Which of 13 crystals that contain bismuth reaches a shear modulus of 47.20 GPa, within 2.00 GPa, is settled by calculation. With PET-OMat-S in UPET, the candidates are treated one at a time. Earlier calculations give the volume per atom of every candidate. These values are collected in the following table.

| candidate | volume per atom (Å³) |
|---|---|
| FeNi2Bi3S8 (R-3m) | 21.261 |
| Rb2Bi3 (Fmmm) | 43.812 |
| TaNb3Bi2As2 (Pmm2) | 20.644 |
| AlGaBi2 (I-42d) | 33.786 |
| Ga2In2Bi3As (Pmm2) | 34.239 |
| Na3BiO4 (I-42m) | 17.768 |
| GaCu2BiSe4 (I-4) | 25.443 |
| NbMnBi2 (P-3m1) | 23.918 |
| Al4In4Bi4AsP3 (Imm2) | 29.898 |
| LiTl2Bi3Se6 (C2/m) | 28.874 |
| LaFe2BiO6 (R3) | 12.700 |
| NiBiP (Pca2_1) | 18.523 |
| Al4Ni8BiSb3 (Cm) | 15.050 |

In earlier results for crystals that contain bismuth, the crystals whose volume per atom is larger mostly have a shear modulus that is lower. This trend guides the choice.

1. The first candidate is LiTl2Bi3Se6, whose shear modulus comes out as 15.82 GPa.
2. This is too low, so the next candidate should have a smaller volume per atom: LaFe2BiO6 (R3), with a volume per atom of 12.700 Å³. It gives 62.43 GPa.
3. A straight line through the last two points meets the target at a volume per atom of about 17.985 Å³. The nearest candidate left, Na3BiO4 with 17.768 Å³, gives 15.91 GPa.
4. By a linear estimate the target should lie at a volume per atom of about 14.359 Å³. No remaining candidate is closer than Al4Ni8BiSb3, at 15.050 Å³, and its result is 40.57 GPa.

After four runs, the search stops here with nothing found. Read together with the rule that guided the choice of candidates, the results place the volume per atom of the wanted crystal between 12.700 Å³ and 15.050 Å³. No candidate that remains untried has a volume per atom in that interval, and the nearest value obtained was 40.57 GPa, for Al4Ni8BiSb3.